On the choice of biaxial strain in the (0001) plane that gives InAg3Au (R3m) a desired mean nearest-neighbour distance

The question here is at which biaxial strain in the (0001) plane the mean nearest-neighbour distance of InAg3Au (R3m) reaches 2.888 Å, within 0.001 Å, and calculations with r2SCAN in VASP 6.6.1 are used to answer it. The calculations, however, can be carried out only at the settings -1.5, -0.75, 0, +0.75 and +1.5 %, and the answer must therefore be sought among these values.

The first run, at 0 %, gives 2.900 Å. The value so far lies above the target, but one run alone does not reveal the direction in which to move, so a second is made at −0.75 %, giving 2.904 Å. A straight line through the last two runs reaches the target at about +2.25 %. The nearest available setting is +1.5 %, which gives 2.888 Å. The result falls within the tolerance of the target, and the search is complete after three runs.